Goal: among 12 crystals of three elements, find one whose density is 4.333 g/cm³, allowing 0.200 g/cm³ either way. We run PET-OMat-S in UPET 0.3.1 for one candidate at a time. The table below gives the mean atomic mass of each candidate, which is known beforehand.

```
candidate,structure,mean atomic mass (u)
InNi2Sb,P4/mmm,88.5
Zn6PbS7,R3m,58.9
BaSb2O6,P-31m,53.0
Mg3Pt3As4,P-43m,95.8
VGaC2,P6_3mc,36.2
Mn3GaC,Pm-3m,49.3
V2SiC,R-3m,35.5
ZrSn3O8,P2,47.9
Zr2CN,P4/mmm,52.1
VCrO4,P-42_1m,27.8
Co5PtSi3,Amm2,63.8
TiNbGe2,Cmmm,71.5
```

To choose among the candidates, we lean on earlier results for crystals of three elements. In those, a higher mean atomic mass mostly came with a higher density.

We start with VGaC2, which gives 4.964 g/cm³.

The result is above the target, so we move to a lower mean atomic mass and try VCrO4, at 27.8 u. It gives 4.487 g/cm³.

This is close enough to the target of 4.333 g/cm³, so the search ends with this crystal after two runs.